For WTeS (R3m), we want to find the pressure at which the band gap comes to 0.513 eV, within 0.005 eV. We answer this with calculations using LDA in FLEUR MaX-R8.1. The atomic positions and cell shapes come from an earlier relaxation with rev-vdW-DF2. To answer this, we work with a short list of settings: 0, 0.5, 1 and 2 GPa. No other settings can be used for the runs.

To start, we run the calculation at 0 GPa. It gives 0.568 eV. With 0.5 GPa, the next run gives 0.538 eV. We chose this setting because the first run, made at one end of the range, gave a value that was too high, which leaves only the settings on one side. The last two runs define a straight line, and that line reaches the target near 0.92 GPa. The closest setting on offer is 1 GPa. It gives 0.512 eV. We have reached 0.513 eV within the tolerance, and the search ends here.